Screening crystals that contain aluminium for a specified elastic constant C11

Among 14 crystals that contain aluminium, a crystal is sought with an elastic constant C11 of 195.45 GPa, within a tolerance of 10.00 GPa. The elastic constant C11 of each candidate is calculated in turn with PET-OMAD-S, using UPET.

Earlier calculations provide the volume per atom for every candidate, as given in the following table.

```
candidate            volume per atom (Å³)
Al3Ag (I4/mmm)                     16.394
LaAl2 (cubic Laves)                21.551
Y2Sc2AlN5 (R3m)                    11.800
ScAl2InN4 (I-4)                    12.469
Ti2NbAl5 (P4/mmm)                  15.753
ScAlIn2N4 (R-3m)                   11.133
AlIn2Sb3 (P3m1)                    32.664
CaAl2Ga2 (P-3m1)                   21.769
Al2BAsP2 (I-4m2)                   17.892
LiAl2Rh (Heusler)                  13.346
Al7In (P4/mmm)                     17.358
Ta2Al5Cu (P4/mmm)                  15.342
AlGa3SbP3 (R3m)                    22.051
AlIn2P3 (P3m1)                     23.674
```

The choice is guided by a trend in earlier results for crystals that contain aluminium: those with a larger volume per atom mostly show a lower elastic constant C11.

For LaAl2, the first candidate, the calculation yields 122.19 GPa.

To raise the result, the search moves to a smaller volume per atom, selecting Al3Ag (16.394 Å³). The value obtained is 121.19 GPa.

With Al3Ag, the result moves away from the target, in contrast to what the rule of thumb suggests. Since the volume per atom is clearly not decisive by itself, the search is continued. Since the value falls short of the target, the next candidate should have a smaller volume per atom. The choice falls on Y2Sc2AlN5 (11.800 Å³), which gives 355.36 GPa.

The last two results, joined by a straight line, point to a volume per atom of about 14.937 Å³. This is best matched among the remaining candidates by Ta2Al5Cu (15.342 Å³), for which the value is 202.26 GPa.

This identifies the crystal sought, and the search concludes after four runs.